### Biaxial strain in the (110) plane required for a given volume per atom of Co2NiMo2 (I4/mmm)

This search looks for the biaxial strain in the (110) plane that gives Co2NiMo2 (I4/mmm) a volume per atom of 12.404 Å³, allowing 0.008 Å³. All runs are done in the unnamed code with PBEsol. Only the settings 0, +0.75, +1.5 and +2.25 % are accessible to the calculations.

The search starts at +1.5 %, which gives 12.423 Å³. The current value is too high. Since stretching a crystal usually gives it more volume, the next run moves to 0 %, which gives 12.335 Å³. Between 0 % and +1.5 % the value crosses the target. At +0.75 % the result is 12.382 Å³. The target of 12.404 Å³ lies between the results for +0.75 % and +1.5 %, two neighbouring settings, but neither result is within the tolerance. The search ends without a match. The closest result is 12.423 Å³, from +1.5 %. A straight line between the two results reaches 12.404 Å³ at about +1.15 %.